This search sought the biaxial strain in the (0001) plane giving Pt2Sn2SeS7 (P3m1) a minimum direct gap of 1.900 eV, within 0.003 eV. All runs used GLLB-SC with GPAW. The crystal structures had been relaxed with PBE+D3(BJ) before these calculations. Runs were possible only at -2.25, -1.5, -0.75 and 0 %.

Run 1 was made at 0 % and gave 1.672 eV. An initial value below the target, obtained at the limit of the range, left settings on only one side to try. Next was -0.75 %: 1.792 eV. A straight line through the last two runs reached the target at about -1.42 %. The nearest available setting, -1.5 %, gave 1.891 eV. The result moved toward the target but fell short. A run further on, at -2.25 %, gave 1.898 eV. The tolerance was met at this point, and the search for 1.900 eV was complete.